**Locating a required longitudinal speed of sound among crystals that contain tantalum**

Exercise: which of 8 crystals that contain tantalum has a longitudinal speed of sound of 7.2 km/s, within 0.1 km/s? The longitudinal speed of sound is calculated with PBE in VASP, one candidate at a time.

Known beforehand is the mean atomic mass of every candidate:

| candidate | mean atomic mass (u) |
|---|---|
| Ta2NbCN2 (Amm2) | 82.47 |
| TaAlCo2 (P4/mmm) | 81.45 |
| TaMoN (R3m) | 96.97 |
| LuTaO4 (P2_1) | 69.99 |
| RbTaO3 (P4mm) | 62.88 |
| Ta2SeC (P-6m2) | 113.22 |
| Ca2TaAlO6 (P4/mmm) | 38.41 |
| Sr2ScTaO6 (C2/m) | 49.71 |

For crystals that contain tantalum, earlier results show that those with a higher mean atomic mass mostly have a lower longitudinal speed of sound, so the choice follows mean atomic mass. We start with LuTaO4: 5.4 km/s. This is too low, so a crystal with a lower mean atomic mass comes next: Sr2ScTaO6, with a mean atomic mass of 49.71 u. It gives 6.4 km/s. To bring the value up, we choose a lower mean atomic mass. Ca2TaAlO6 has 38.41 u and gives 7.6 km/s. The results so far and the rule guiding the search place the mean atomic mass of the wanted crystal between 38.41 u and 49.71 u. No untried candidate lies in this range, so the search ends without a match. The closest result was that of Ca2TaAlO6, at 7.6 km/s.